Among 10 point defects in crystals that contain nitrogen, one with a defect formation energy of 1.006 eV, within 0.200 eV, was sought. The defect formation energy was calculated for one candidate at a time with SevenNet at the SevenNet-0 level. From earlier calculations, the following values of outward shift of the neighbours are available for the candidates.

```
candidate   crystal structure                                      defect  mean outward shift of neighbours (Å)
YScAlN3                  P3m1          Al-on-Y antisite, cell of 24 atoms                                -0.124
ZrHf3C2N2                P4mm  Hf vacancy (site 1 of 3), cell of 31 atoms                                 0.076
Hf3N2                    R-3m  Hf vacancy (3-fold site), cell of 34 atoms                                 0.093
Al3GaIn2N6               P3m1   N vacancy (site 6 of 6), cell of 35 atoms                                -0.087
ZrHf2CN2                P-3m1         Zr-on-Hf antisite, cell of 24 atoms                                 0.023
Zr3HfTi2N6              P-3m1                Ti vacancy, cell of 47 atoms                                 0.118
Nb4C3N                   Fmm2   C vacancy (site 2 of 2), cell of 23 atoms                                 0.057
AlGa4InN6                P3m1  Ga vacancy (site 2 of 4), cell of 35 atoms                                 0.297
ScInCo6N2              P4/mmm                 N vacancy, cell of 39 atoms                                -0.025
YScInN3                  Imm2                Sc vacancy, cell of 29 atoms                                 0.216
```

For point defects in crystals that contain nitrogen, it was found earlier that the defect formation energy is mostly higher where the outward shift of the neighbours is larger. This trend is used in selecting candidates.

1. The Ti vacancy in Zr3HfTi2N6 was calculated first, yielding a defect formation energy of 3.572 eV.
2. Since the last result was too high, a candidate with a smaller outward shift of the neighbours was taken. For the Zr-on-Hf antisite in ZrHf2CN2 (0.023 Å), 0.187 eV was obtained.
3. Drawing a straight line through the previous two results pointed to an outward shift of the neighbours of about 0.046 Å. Among those left, the C vacancy in Nb4C3N (0.057 Å) was closest. Its result was 0.835 eV.

This crystal is therefore the one that was sought, and the search is ended.